# Matching a given ionisation energy among films with (001) faces that contain germanium

Which of 13 films with (001) faces that contain germanium has an ionisation energy of 5.2 eV, within 0.1 eV? To answer this, the ionisation energy is computed for each candidate in turn, with PBE in GPAW.

The band gap of each candidate, known from earlier calculations, is listed in the following table.

| candidate | crystal structure | film | band gap (eV) |
|---|---|---|---|
| SiGeO4(001) | P2/c | 7.0 Å | 2.702 |
| SiGe2Sn(001) | C2/m | 21.3 Å, H-capped | 0.225 |
| MgGeO3(001) | C2/m | 17.8 Å | 2.444 |
| SiGeSn2(001) | C2/m | 15.0 Å, H-capped | 0.238 |
| ZrGeSeO3(001) | – | 11 Å, Se at the surface | 0.300 |
| Si4Ge(001) | C2/m | 8.3 Å, H-capped | 1.507 |
| GeSnO4(001) | I4_1/a | 10.9 Å | 1.077 |
| Ge3SO5(001) | – | 11 Å, S at the surface | 1.572 |
| Si2GeN4(001) | P2_1/m | 13.6 Å | 1.461 |
| Si3Ge(001) | Cmcm | 5.9 Å, H-capped | 1.520 |
| GeTe(001) | Pnma | 8.5 Å | 0.617 |
| Ge(001) | P4_32_12 | 7.1 Å, H-capped | 1.439 |
| SiGe4(001) | C2/m | 16.5 Å, H-capped | 0.824 |

The choice was guided by a trend found in earlier results for films with (001) faces that contain germanium: where the band gap is larger, the ionisation energy is mostly higher as well.

The search begins with SiGeO4(001), which gives 7.2 eV. The value exceeds the target. The next candidate therefore has a smaller band gap: Ge(001), at 1.439 eV, which gives 5.2 eV. This crystal is therefore the one sought.